This search goes through 8 crystals that contain gallium to find one with a band gap of 0.833 eV within 0.040 eV. Candidates are calculated one by one using LDA in VASP.

The table below lists the volume per atom of each candidate, taken from earlier calculations.

\begin{tabular}{lr}
\hline
candidate & volume per atom (Å³) \\
\hline
Al2Ga2InAs5 (R3m) & 23.3 \\
GaIn2AsP2 (P3m1) & 23.9 \\
GaInSe2 (I4/mcm) & 23.6 \\
LiGaSe2 (P-3m1) & 18.3 \\
GaIn2P3 (Cc) & 22.9 \\
YAlGa2P4 (Pm) & 22.1 \\
Ga5InBi3As3 (P3m1) & 27.2 \\
ScGa2N3 (I-4m2) & 12.0 \\
\hline
\end{tabular}

Within crystals that contain gallium, earlier results link the two properties. Crystals with a larger volume per atom mostly have a smaller band gap, and we pick the next candidate with this in mind. For GaIn2AsP2, the first crystal we try, the result is 0.378 eV. To bring the result up, we choose YAlGa2P4, whose volume per atom of 22.1 Å³ is smaller. Its result is 0.815 eV. This crystal meets the target of 0.833 eV within the tolerance, so we stop after two runs.